The goal is a crystal with a minimum direct gap of 3.067 eV, within 0.100 eV. The candidates are 12 crystals that contain titanium. We compute them one after another with HSEsol in the unnamed plane-wave code. The crystal structures were relaxed beforehand with r2SCAN.

We list the candidates together with their known mean atomic masses.

<table>
<tr><th>candidate</th><th>mean atomic mass (u)</th></tr>
<tr><td>Zr2HfTiO8 (Amm2)</td><td>44.73</td></tr>
<tr><td>Ti3SnPb2O9 (P-3m1)</td><td>54.71</td></tr>
<tr><td>LiTiSnBiO6 (R3)</td><td>47.85</td></tr>
<tr><td>MgTiO3 (R-3)</td><td>24.03</td></tr>
<tr><td>Y2TiSiO7 (Cm)</td><td>33.25</td></tr>
<tr><td>Zr3TiO8 (P4/mmm)</td><td>37.46</td></tr>
<tr><td>ZrHfTi2O8 (C2/m)</td><td>41.12</td></tr>
<tr><td>BaSrHfTiO6 (F-43m)</td><td>54.73</td></tr>
<tr><td>TiSiO4 (C2)</td><td>23.32</td></tr>
<tr><td>TiO2 (Pnma)</td><td>26.62</td></tr>
<tr><td>Zr2TiO6 (P-3m1)</td><td>36.26</td></tr>
<tr><td>BaSrTiPbO6 (Pmm2)</td><td>57.60</td></tr>
</table>

Previous results on crystals that contain titanium indicate that the minimum direct gap is mostly smaller where the mean atomic mass is higher. The search relies on this trend. The search begins with BaSrHfTiO6. Its minimum direct gap is 3.984 eV. This exceeds the target. The next candidate has a higher mean atomic mass. We choose BaSrTiPbO6, with 57.60 u, which yields 3.153 eV. This lies within the tolerance, so this crystal is the one looked for.